### Screening crystals of two elements by density

The target is a density of 10.4 g/cm³, with a tolerance of 0.3 g/cm³. We compute candidates from 13 crystals of two elements one after the other, using LDA in VASP 6.6.1. The candidates and their known mean atomic mass are:

| candidate | mean atomic mass (u) |
|---|---|
| CsRb (Cmmm) | 109.2 |
| CdSe (zinc blende) | 95.7 |
| AlAs (Imm2) | 51.0 |
| Li3Os (Cmmm) | 52.8 |
| Rb3Sr (Fm-3m) | 86.0 |
| YRh5 (P6/mmm) | 100.6 |
| SnO (rock salt) | 67.4 |
| GaPt (P2_13) | 132.4 |
| Zr3S2 (R32) | 67.6 |
| ZrSn2 (Fddd) | 109.5 |
| PtS (P4_2/mmc) | 113.6 |
| TiSi (Cmmm) | 38.0 |
| NiO2 (R-3m) | 30.2 |

The choice follows a trend seen in earlier results for crystals of two elements. Those with a higher mean atomic mass mostly also have a higher density. We start with Zr3S2. The calculation gives 5.9 g/cm³. Since the result is too low, we go to a higher mean atomic mass: CsRb, at 109.2 u, gives 2.1 g/cm³. The rule of thumb fails for CsRb, so more than the mean atomic mass matters here. We go on with the search. To raise the result, we pick PtS, whose mean atomic mass is higher at 113.6 u. The calculation gives 10.5 g/cm³. The result lies within the tolerance. We take this crystal as the answer and end the search.